Goal: find the share of P replaced by As at which LiZnP (half-Heusler) has an effective hole mass of 0.180 mₑ (±0.006 mₑ). All runs used PBE in VASP. Runs are only available at 0, 25, 50, 75 and 100 %.

A first run at 75 % gives 0.136 mₑ. That falls short, and the direction isn't clear from one run. At 100 % I get 0.102 mₑ. A linear estimate from the last two runs points to about 43 %, so I ran the nearest setting, 50 %: 0.166 mₑ. Correct direction, too small a step. Next run at 25 %: 0.195 mₑ. Neither 25 % nor 50 % gets within the tolerance of the target, although 0.180 mₑ lies between their results and no setting exists between them. 50 % is closest with 0.166 mₑ, and interpolating between the two gives about 38 %.